### Finding the strain along [001] under uniaxial stress that gives ScN (rock salt) a chosen volume per atom

Which strain along [001] under uniaxial stress gives ScN (rock salt) a volume per atom of 11.20 Å³, within 0.01 Å³? To find out, we calculate the volume per atom with PET-OMAD-S in UPET at several settings. We can carry out runs at -1, 0, +1 and +2 % and at no other settings.

Starting at 0 %, we find 11.14 Å³.

So far the value is too low. Physics gives a clear hint here: stretching a crystal usually gives it more volume. Following that hint, we move to +1 % and obtain 11.21 Å³.

The search is finished, since this value is close enough to 11.20 Å³. It took two runs.

Between the runs, interpolation gives about +0.86 % as the setting for exactly 11.20 Å³.